At which shear strain between [100] and [001] does the minimum direct gap of BaSrHf2O6 (P4/mmm) come to 6.80 eV, within 0.02 eV? Calculations with GLLB-SC in GPAW answer the question. All structures use geometries that PBEsol relaxed beforehand. For this question, the data set offers runs at 0, +1.5, +3 and +4.5 % and nowhere else.

A first run at 0 % returns 6.89 eV.

A value that is too high at the outermost setting leaves only one direction open. The search therefore tries +1.5 % next and obtains 6.79 eV.

This value falls within the tolerance of the target, so the search ends here after two runs.

By interpolation, the value would be exactly 6.80 eV at about +1.35 %.